Which of 16 crystals that contain cadmium had an effective electron mass of 0.289 mₑ, within 0.010 mₑ? To find out, we calculated the effective electron mass of one candidate at a time, using vdW-DF-cx in SIESTA. The following table shows the minimum direct gap for each candidate, taken from earlier calculations.

```
candidate            minimum direct gap (eV)
Sc4ZnCdO8 (F-43m)                      3.078
ZnCdSeS (R3m)                          1.230
BeCdSeS (P3m1)                         1.036
Mg4ZnCdAs4 (Pm)                        0.510
Mg3Cd2O5 (I4/mmm)                      2.022
ZnCdAs4 (F222)                         0.763
Cd2I3Cl (R-3m)                         1.897
ZnAl4CdO8 (F-43m)                      3.212
Mg2Cd3Te4Se (R3m)                      0.710
CdAgHCO3 (P-6m2)                       2.154
Mg2Cd3Hg3S8 (P222)                     1.045
Mg2Cd3Hg3Te8 (P222)                    0.577
Mg3Zn2CdO6 (Pm)                        1.284
ZnCdP4 (F222)                          1.629
MgCdGeSnO6 (R3)                        1.273
MgZn2CdO4 (Amm2)                       0.791
```

From earlier results we knew that, for crystals that contain cadmium, the effective electron mass mostly rose with the minimum direct gap. So when we needed a larger effective electron mass, we looked at candidates with a larger minimum direct gap.

Our first calculation was for Mg2Cd3Hg3Te8, which gave 0.054 mₑ. Too low. We moved to a crystal with a larger minimum direct gap and chose CdAgHCO3, at 2.154 eV. Its result was 0.356 mₑ. Using a linear estimate from the last two results, we expected the target at a minimum direct gap of about 1.804 eV. Among the remaining candidates, Cd2I3Cl was nearest, at 1.897 eV. It gave 0.421 mₑ. Against the rule of thumb, Cd2I3Cl took us further from the target. This showed that the minimum direct gap alone did not decide the result, and the search went on. We were above the target. Following the rule of thumb, we tried BeCdSeS, whose minimum direct gap of 1.036 eV is smaller. The result was 0.151 mₑ. From a linear estimate through the last two points, the target lay near a minimum direct gap of 1.476 eV. The nearest candidate left was ZnCdP4, with 1.629 eV. Its result was 0.291 mₑ. That was close enough, and we had found the crystal we were after.